What we set out to find was the share of Ag replaced by K that brought the longitudinal speed of sound of AgCl (rock salt) to 3.45 km/s within 0.03 km/s, using PET-OMAD-S calculations in UPET. Only the settings 0, 25, 75 and 100 % are admissible for the calculations.

Our first try was at 100 %, which came out at 3.90 km/s. That first run, at the outermost setting, gave a value that was too high. Nothing lay past it, so we went the other way to 25 %, and the result was 3.46 km/s. So we had hit the target within the tolerance and stopped.